For MnCdO2 (R-3m), the biaxial strain in the (0001) plane is to be found at which the volume per atom comes to 12.66 Å³ ± 0.01 Å³. Each setting is calculated with PBE in VASP. The possible settings for a run are limited to 0, +0.75, +1.5 and +2.25 %, so the answer has to be found among these values.

The first run, at 0 %, gives 12.38 Å³. Because stretching a crystal usually gives it more volume, a result that is too low tells us which side to search next. The protocol takes +0.75 % and obtains 12.48 Å³. The last two runs, joined by a straight line, point to roughly +2.10 %. The closest setting that can be used is +2.25 %, and it yields 12.66 Å³. That is within the tolerance, and no further run is needed.

The following table gathers the runs described so far, listed in the sequence in which they were performed.

```
strain (%),volume per atom (Å³)
0,12.38
0.75,12.48
2.25,12.66
```